I wanted to know at which biaxial strain in the (001) plane the volume per atom of Ti2N (I4_1/amd) would come to 12.371 Å³, within 0.010 Å³. This was worked out with GFN1-xTB calculations in tblite. Calculations could be done only for the settings -1.6, -0.8, 0, +0.8 and +1.6 %, and no values between or beyond these were available.

A first run was made at −0.8 %. It gave 12.181 Å³.

At this point the value was too low. From physics, stretching a crystal usually gives it more volume. Following this, +0.8 % was run next and gave 12.310 Å³.

The last two runs, joined by a straight line, pointed to about +1.56 %. Since the nearest available setting was +1.6 %, the run was made there. It gave 12.366 Å³.

As this was close enough to 12.371 Å³, the search was finished.